At which strain along [001] under uniaxial stress does the transverse strain of Ti3PtSi4 (Pm) reach 0.523 %, to within 0.050 %? Calculations with PBEsol in VASP can answer that. The calculations can only be run at a fixed set of settings: -1.5, -0.75, +0.75 and +1.5 %.

To begin with, a calculation at +0.75 % yields -0.243 %. The result so far is too low, and physics points the way: a crystal that is stretched in one direction usually shrinks across it. Moving accordingly to -0.75 % gives 0.262 %. A straight line through the last two runs reaches the target at about -1.53 %. The nearest available setting is -1.5 %, which gives 0.522 %. Close enough: the search is complete.